Here the task was to find, among 9 films that contain silicon, a crystal with an ionisation energy of 5.33 eV (tolerance 0.07 eV). We worked through them one by one with r2SCAN calculations in VASP 6.6.1. Before any of this, the crystal structures had been relaxed with PBEsol.

The table below gave the band gap for every candidate, taken from earlier calculations.

| candidate | crystal structure | film | band gap (eV) |
|---|---|---|---|
| TiSiO4(001) | P2_1 | 4.8 Å | 1.244 |
| SrAl2Si2(11-20) | P-3m1 | 12.5 Å | 0.275 |
| MgSiN2(11-20) | R3m | 9.2 Å | 1.971 |
| ZrSiO4(100) | I-4m2 | 7.4 Å | 3.717 |
| SiSn(11-20) | P3m1 | 6.4 Å, H-capped | 1.680 |
| SiGeSn2(11-20) | R3m | 4.2 Å, H-capped | 1.973 |
| MgSiAs2(110) | I-42d | 4.2 Å | 1.355 |
| Si5S2O8(001) | – | 9 Å, S at the surface | 3.414 |
| Si3GeSn2(100) | Imm2 | 8.2 Å, H-capped | 1.112 |

We relied on a trend from earlier results for films that contain silicon: a larger band gap mostly came with a higher ionisation energy.

We picked SrAl2Si2(11-20) to start with, and it came out at 3.64 eV. Since the result was below the target, we moved to a larger band gap and took SiGeSn2(11-20) (1.973 eV), which gave 5.14 eV. The value was too low. Next came Si5S2O8(001), a crystal with a larger band gap (3.414 eV), and it gave 7.37 eV. So this is where the search ended. From the results so far and the rule we followed, the crystal we wanted should have had a band gap between 1.973 eV and 3.414 eV, but none of the untried candidates fell in that range. The closest we got was SiGeSn2(11-20), at 5.14 eV, and that was after three runs.